### Finding the pressure at which Co3RuSi8 (Cmmm) reaches a chosen lattice parameter b

Calculations with PET-OMat-S in UPET 0.3.1 are used to find out which pressure brings the lattice parameter b of Co3RuSi8 (Cmmm) to 10.94 Å, to within 0.01 Å. It should be kept in mind that runs are possible only at 0, 4, 8 and 12 GPa.

A first run is made at 0 GPa, and it gives 10.99 Å. The current result is too high. From physics it is known that pressure usually shortens the lattice parameters. Following this, the next run used 4 GPa and gave 10.94 Å. This meets the target of 10.94 Å within the tolerance, and the search ends.